Searching crystals of space group P4mm for a target volume per atom

Among 11 crystals of space group P4mm, we searched for one with a volume per atom of 12.0 Å³, within 0.5 Å³, calculating the volume per atom with PBE in VASP for one candidate at a time. The following table contains the mean atomic mass of all candidates, which was known in advance.

| candidate | mean atomic mass (u) |
|---|---|
| Si3N2 | 22 |
| Si2BO3 | 19 |
| NiGe3O4 | 43 |
| KNb2W2 | 119 |
| Al3Bi2O | 86 |
| KNbMo3 | 84 |
| Ti3AlB3 | 29 |
| GaIn2As3 | 87 |
| KAl3O | 27 |
| Ti2B3 | 26 |
| GaIn3Sb2N2 | 86 |

Earlier results for crystals of space group P4mm showed that those with a higher mean atomic mass mostly had a larger volume per atom. This trend guided the choice of candidates.

The first candidate was GaIn3Sb2N2, with a calculated volume per atom of 27.0 Å³. Since the value exceeded the target, the next candidate was chosen with a lower mean atomic mass. The calculation for Si2BO3 (19 u) yielded 11.9 Å³. This crystal was accordingly the one sought, and no further candidates were examined after two runs.